The question here is at which shear strain between [0001] and [1-100] the band gap of SiC (R3m) reaches 1.35 eV, within 0.02 eV. We'll answer it with PBEsol calculations in SIESTA. The runs are limited to 0, +2.25, +4.5 and +6.75 %, with nothing in between.

Starting at +2.25 %, we get 1.62 eV. The value is above the target, but one run doesn't tell us which way to move. At +6.75 % we get 1.35 eV. That's within the tolerance of the target, so we can stop here.